**The share of Se replaced by Te at which HfSe2 (CdI2 type) attains a specified lattice parameter c**

The aim is to find the share of Se replaced by Te at which HfSe2 (CdI2 type) attains a lattice parameter c of 6.5416 Å (tolerance 0.0200 Å). Calculations with PBE+D3(BJ) in GPAW 26.7.0 are used to answer this. Only the settings 0, 25, 50, 75 and 100 % are accessible to the calculations.

A first calculation is made at 0 %, with the result 6.0750 Å. An extreme setting was used for the first run, and the resulting value fell short of the target. The remaining settings all lie on one side of it. Of these, 25 % came next and gave 6.2369 Å. From the last two runs, a linear estimate puts the target at approximately 72 %. The nearest setting that can be used is 75 %, which gives 6.4714 Å. A linear estimate from the last two results places the target near 90 %. At 100 %, the closest setting available, the value is 6.5436 Å. The target is thereby reached within the tolerance, which ends the search after a total of four runs.